# Selecting from films with (010) faces by electron affinity

We searched 9 films with (010) faces for one with an electron affinity of 3.87 eV, to within 0.10 eV. Candidates were calculated one after the other with LDA in CP2K. Before these calculations, the structures were relaxed with a different method, PBEsol.

Below, the candidates are listed together with their band gap from earlier calculations.

```
candidate,crystal structure,film,band gap (eV)
CsInTe3(010),P2_1/c,19.9 Å,0.951
Si3Ge4C(010),Cm,9.4 Å,0.214
Ga4InAs2P3(010),Cm,5.9 Å,0.265
Sb4Te3Se3(010),C2/m,8.3 Å,0.790
Al6As5P(010),Cm,6.0 Å,0.318
LaYSc2O6(010),Cm,6.9 Å,2.720
AlIn2Sb2P(010),Cm,4.4 Å,1.458
Al2B3P5(010),Cm,6.8 Å,0.735
CsHClF(010),Ima2,6.9 Å,4.838
```

The choice is guided by earlier results for films with (010) faces: those with a larger band gap mostly have a smaller electron affinity.

1. The search begins with LaYSc2O6(010). Its electron affinity is 2.05 eV.
2. This is too low, so the next candidate should have a smaller band gap. We chose Al6As5P(010), with a band gap of 0.318 eV, which gives 5.17 eV.
3. The linear estimate based on the last two results is a band gap of about 1.319 eV. We therefore calculated AlIn2Sb2P(010), whose band gap of 1.458 eV is the closest among those left, and obtained 3.83 eV.

This crystal satisfies the target of 3.87 eV, which ends the search.